This search runs through 13 crystals of space group P-4m2 one at a time, calculating the density with PBEsol in VASP, until one gives 4.82 g/cm³ within 0.20 g/cm³. The candidates and their known mean atomic masses:

\begin{tabular}{lr}
\hline
candidate & mean atomic mass (u) \\
\hline
AlIn3As4 & 83.89 \\
ZrTiS4 & 44.56 \\
Si3GeO8 & 23.74 \\
NaLiHgTe2 & 97.14 \\
Zr2NbGeO8 & 39.66 \\
Li2CoSe2 & 46.15 \\
Ge2SnPb & 117.79 \\
Si3C & 24.07 \\
GeSnPb2 & 151.44 \\
Ga3InSb2P6 & 62.78 \\
CaCdO2 & 46.12 \\
GaAlSb2 & 85.06 \\
Mn2TeSe & 79.11 \\
\hline
\end{tabular}

For crystals of space group P-4m2, earlier results link a higher mean atomic mass to a higher density in most cases. Candidates are chosen with this in mind.

1. The calculation for Si3GeO8 comes first and yields 2.19 g/cm³.
2. Too low. A crystal with a higher mean atomic mass is chosen, NaLiHgTe2 (97.14 u), and gives 5.35 g/cm³.
3. A straight line through the last two results puts the target at a mean atomic mass of about 84.83 u. Of the remaining candidates, GaAlSb2 comes nearest (85.06 u) and gives 4.88 g/cm³.

This crystal is the one sought, and the search stops after three runs.